# TaW4 (C2/m): finding the biaxial strain in the (001) plane that gives a chosen density

I looked for the biaxial strain in the (001) plane at which TaW4 (C2/m) has a density of 18.9 g/cm³, allowing 0.1 g/cm³ either way, and used PBE in CP2K for every run. Runs can be done at -2.4, -1.2, 0, +1.2 and +2.4 % and at no other setting.

I began with a run at 0 % and got 18.6 g/cm³. At this point the result was too low. It is known that stretching a crystal usually lowers its density, and that told me which side to search on. The next setting was -1.2 %, with a result of 18.9 g/cm³. Since this lies within the tolerance, no further runs were needed. The search took two runs in total.